The pressure is sought at which Al3Cu2Rh (Fmm2) has a lattice parameter a of 4.670 Å within 0.007 Å. Each run is a PBEsol calculation in GPAW 26.7.0. Runs can be performed at 0, 2.5, 5 and 10 GPa and at no other setting.

Starting at 0 GPa gives 4.703 Å. The value so far is too high. Since pressure usually shortens the lattice parameters, the next setting is 5 GPa, which gives 4.632 Å. By a straight line through the last two results, the target lies at about 2.3 GPa. Run at the nearest setting, 2.5 GPa: 4.667 Å. The result is within the tolerance, so the search stops here, after three runs.